For AlIn2N3 (Cmc2_1), we look for the biaxial strain in the (100) plane giving a density of 6.01 g/cm³, accepting results within 0.01 g/cm³. The calculations use revPBE+D3(BJ) in SIESTA. Only the settings -2.4, -1.6, -0.8 and 0 % are available for runs in this workflow.

The first run, at -0.8 %, gives 6.06 g/cm³. Because stretching a crystal usually lowers its density and the current value is too high, the workflow selects 0 % as the next setting. It returns 6.00 g/cm³. That is within the tolerance of the target value, and no further runs are needed.